The lattice parameter a of NbN (NiAs type) depends on the share of N replaced by C. Target: 3.1223 Å, tolerance 0.0070 Å. Each run is a PBE calculation in CP2K 2026.2. We can run at 0, 33.3, 66.7, 83.3 and 100 % and at no other setting.

Start at 66.7 %. Result: 3.0780 Å. The value is below target. To find the direction, we run at 100 %. Result: 3.1247 Å. The result is close enough to 3.1223 Å. The search ends here, after two runs.